The question is at which pressure the mean nearest-neighbour distance of CdBr2 (R-3m) equals 2.80 Å, to within 0.01 Å. It is answered by PBE+D3(BJ) calculations carried out in VASP. Runs are available only at the following settings: 0, 1, 2 and 4 GPa.

First run: setting 2 GPa, result 2.77 Å. As pressure usually brings the atoms closer together, a value that is too low indicates on which side to continue. The next run uses 1 GPa and yields 2.78 Å. From a linear estimate the target lies at about -1.0 GPa. At 0 GPa, the nearest available setting, the value is 2.80 Å. The tolerance is met. No further runs are made.